Finding a target work function among films with (0001) faces

You wanted to know which of the 11 films with (0001) faces has a work function of 2.44 eV, within 0.09 eV. Since the work function has to be calculated for one candidate at a time, I ran them one after another with PBEsol in SIESTA 5.4.2.

Earlier calculations give the mean nearest-neighbour distance for every candidate, and I have collected these in the following table.

```
candidate	crystal structure	film	mean nearest-neighbour distance (Å)
CrMoSn4(0001)	–	10 Å, Mo at the surface	2.794
Mg3Au(0001)	–	13 Å, Mg at the surface	2.758
Mg7In2Au3(0001)	–	13 Å, In at the surface	2.775
Mg9In6Sn5(0001)	–	13 Å, In at the surface	3.083
AlCo2Si2(0001)	P-3m1	13.9 Å	2.304
Ti3Ag(0001)	P6_3/mmc	9.6 Å	2.805
La(0001)	–	15 Å, La at the surface	3.641
Ru(0001)	hcp	8.5 Å	2.577
Re(0001)	P6_3/mmc	11.2 Å	2.667
AlCoW(0001)	P3_112	8.5 Å	2.491
Zr(0001)	hcp	15.5 Å	3.073
```

For films with (0001) faces, earlier results show the mean nearest-neighbour distance and work function mostly move in opposite directions: where the mean nearest-neighbour distance is larger, the work function is mostly smaller. That guided the choice. My first choice was Mg7In2Au3(0001), and its work function turned out to be 4.09 eV. Since the result was above the target, I moved to La(0001), with a larger mean nearest-neighbour distance of 3.641 Å, and got 2.49 eV. That matches 2.44 eV, so this crystal is the one the search was after.